This memo reports a search for the pressure at which GaInO3 (C2/m) has a band gap of 2.371 eV, to within 0.020 eV. All runs use r2SCAN in the unnamed code. Only the following settings can be checked: 0, 4, 8 and 16 GPa.

A first calculation at 0 GPa returns 2.167 eV. The first run used the setting at one end of the range, and its value came out too low. Only settings on one side remain, so 4 GPa is next. It gives 2.281 eV.

A straight line through the last two runs reaches the target at about 7.2 GPa. The nearest available setting is 8 GPa, which gives 2.367 eV. This lies within tolerance of the target of 2.371 eV, and the search ends after three runs.